We seek, among 13 crystals that contain chlorine, one whose minimum direct gap is 8.0 eV within 0.2 eV, calculating the minimum direct gap of one candidate at a time with PBE0@PBE in GPAW. The crystal structures were relaxed beforehand with r2SCAN+D3(BJ). Candidates and their known mean atomic mass:

| candidate | structure | mean atomic mass (u) |
|---|---|---|
| CdCl2 | P-4m2 | 61.1 |
| AlCl3 | C2/m | 33.3 |
| AuCl3 | P2_1/c | 75.8 |
| Hg3Bi2S2Cl8 | C2/m | 91.2 |
| ZnCdBr2Cl2 | Cm | 68.1 |
| ZnCd2Cl6 | P-3m1 | 55.9 |
| BiClO | P4/nmm | 86.8 |
| TeCl4 | I4_1/amd | 53.9 |
| AuBiCl4 | Cmmm | 91.3 |
| BeCl2 | Ibam | 26.6 |
| Cd3Bi2S2Cl8 | C2/m | 73.5 |
| HgCl | I4/mmm | 118.0 |
| TaI2Cl2 | Immm | 101.1 |

Trend for crystals that contain chlorine from earlier results: higher mean atomic mass, mostly smaller minimum direct gap. The candidates are chosen accordingly.

First, AuBiCl4. Result: 2.7 eV.

Since the last result is too low, the next candidate has a lower mean atomic mass: BeCl2, at 26.6 u, giving 8.8 eV.

Estimate (straight line, last two results): mean atomic mass of 35.1 u. Remaining candidate closest to it: AlCl3, 33.3 u. Result: 7.5 eV.

The search stops here with no crystal found for the target of 8.0 eV. By the rule of the search and the results so far, the mean atomic mass must lie between 26.6 u and 33.3 u, but every untried candidate lies outside this range. The closest result was that of AlCl3, 7.5 eV. Total: three runs.